In this exercise, the formation energy of 11 crystals that contain indium is calculated one at a time with optB88-vdW in SIESTA until one comes within 0.070 eV/atom of -0.552 eV/atom. Earlier calculations give the mean nearest-neighbour distance of each candidate, listed in the table below.

| candidate | structure | mean nearest-neighbour distance (Å) |
|---|---|---|
| AlIn5Sb6 | P3m1 | 2.835 |
| Y6ScInN8 | P2/m | 2.397 |
| ScGaIn2O6 | R3 | 2.051 |
| GaInP2 | P-4m2 | 2.463 |
| Ca2InAgSe4 | I-42m | 2.700 |
| Cs2InCuBr6 | P4/mmm | 2.900 |
| ZnIn4CdO8 | F-43m | 2.160 |
| Ga2In4TeSe5 | Cm | 2.648 |
| NaIn | Fd-3m | 3.227 |
| Sc2AlInN4 | Cmmm | 2.189 |
| In4SbAs3 | P3m1 | 2.717 |

For crystals that contain indium, the mean nearest-neighbour distance and the formation energy mostly rise together in earlier results, with a larger mean nearest-neighbour distance going with a higher formation energy. The choice below follows this.

As a first candidate, In4SbAs3 gives -0.187 eV/atom.

Since the result is too high, we pick a crystal with a smaller mean nearest-neighbour distance, namely Ga2In4TeSe5 (2.648 Å), and get -0.518 eV/atom.

Since the result lies within the tolerance, the search is over and this crystal is the one sought.